# Finding the biaxial strain in the (110) plane that gives Hf3Ge2 (P4/mbm) a target volume per atom

At what biaxial strain in the (110) plane does Hf3Ge2 (P4/mbm) reach a volume per atom of 18.072 Å³, to within 0.030 Å³? To find out, we run r2SCAN calculations in the unnamed code at several settings. Calculations are possible at -3, -2, -1 and 0 %, and at no other settings.

At 0 %, the first calculation comes out at 18.742 Å³. Running −2 % next gives 18.271 Å³. This setting was chosen because the value was too high and stretching a crystal usually gives it more volume. Going by a straight line through the two latest results, the target should be at roughly −2.8 %. So we take −3 %, the nearest available, and obtain 18.052 Å³. Since the value is within the tolerance, the workflow stops at this point.